The task is to find which of 10 crystals that contain mercury comes to a minimum direct gap of 1.237 eV, allowing 0.070 eV. The candidates are calculated with r2SCAN in GPAW 26.7.0, one at a time. The crystal structures used here had been relaxed beforehand with a different method, PBE.

Before the search starts, the mean atomic mass of each candidate is known. The values are given below.

| candidate | mean atomic mass (u) |
|---|---|
| ZnCdHgTe3 (P3m1) | 127 |
| HgZnTe2 (P-4m2) | 130 |
| HgZnTe2 (R3m) | 130 |
| ZnGa4HgS8 (C2) | 57 |
| Mg2HgTe2Se (I-4m2) | 97 |
| Hg3Cl2O2 (P2_1/c) | 101 |
| Cs2CdHgF6 (Fm-3m) | 69 |
| GaHgS2Cl (P2/m) | 74 |
| Zn2Hg2SeS3 (Pmm2) | 88 |
| Cd2HgTe2Se (I-4m2) | 127 |

Earlier results for crystals that contain mercury show that those with a higher mean atomic mass mostly have a lower value of the minimum direct gap. This was used to guide the choice of candidates.

The first candidate is Zn2Hg2SeS3, and its minimum direct gap comes out as 0.697 eV. This is too low, so the next candidate has a lower mean atomic mass: Cs2CdHgF6, with 69 u. It gives 2.482 eV. A linear estimate points to a mean atomic mass of about 82 u. Among the remaining crystals, GaHgS2Cl is closest (74 u). For it, 1.285 eV is found. This matches the target of 1.237 eV within the tolerance, so the search among the crystals ends here.